I wanted to find, among 11 crystals of space group C2 that contain sulfur, one with a formation energy of -0.536 eV/atom give or take 0.040 eV/atom. Each candidate was calculated in turn with r2SCAN+D3(BJ) in VASP. I collected the mean nearest-neighbour distance of the candidates from earlier calculations in this table:

| candidate | mean nearest-neighbour distance (Å) |
|---|---|
| K2Hg3Sn2S8 | 2.50 |
| MnH4SCl2O | 1.52 |
| Pt2SnSe4S2 | 2.47 |
| K2Hg3Si2S8 | 2.32 |
| TiZnAs2S8 | 2.20 |
| ZrHf2Te2Se2S2 | 2.64 |
| Zr2HfTe2Se2S2 | 2.64 |
| Hf3Te2Se2S2 | 2.63 |
| K2Hg3Ge2S8 | 2.39 |
| K2Hg3Pb2S8 | 2.53 |
| Zr3Te2Se2S2 | 2.66 |

Among crystals of space group C2 that contain sulfur, a larger mean nearest-neighbour distance has mostly gone with a lower formation energy in earlier results. I relied on that when picking candidates.

1. I began with Zr3Te2Se2S2. Its formation energy comes out at -1.486 eV/atom.
2. That is too low. The next candidate has a smaller mean nearest-neighbour distance. It is TiZnAs2S8, at 2.20 Å, and it gives -0.533 eV/atom.

This crystal is the one I was searching for.